This search asks which of 11 crystals that contain silver reaches a density of 6.8 g/cm³, within 0.2 g/cm³. The density is computed for a single candidate at each step, with PBE+D3 in CP2K.

We already have the mean atomic mass for all candidates, as listed below.

| candidate | structure | mean atomic mass (u) |
|---|---|---|
| LaGa3Ag | I-4m2 | 91 |
| KLiAgI3 | Pmm2 | 89 |
| InAgCl4 | C2/m | 61 |
| LiAlAg2 | Heusler | 62 |
| CuAg5Sn2 | Pm | 105 |
| InAgSe2 | I-42d | 95 |
| NaAgO | P4/mmm | 49 |
| AgAuTe4 | P2/c | 136 |
| InCuAg2 | Pmn2_1 | 99 |
| Li3Ag | Fm-3m | 32 |
| K5AgSe3 | P-62m | 60 |

In earlier results for crystals that contain silver, mean atomic mass and density mostly rise together: a higher mean atomic mass tends to mean a higher density. The first candidate is NaAgO, with a density of 5.5 g/cm³. That is too low, so the next candidate should have a higher mean atomic mass: LiAlAg2, with 62 u. It gives 6.8 g/cm³. LiAlAg2 meets the target with 6.8 g/cm³, after two runs.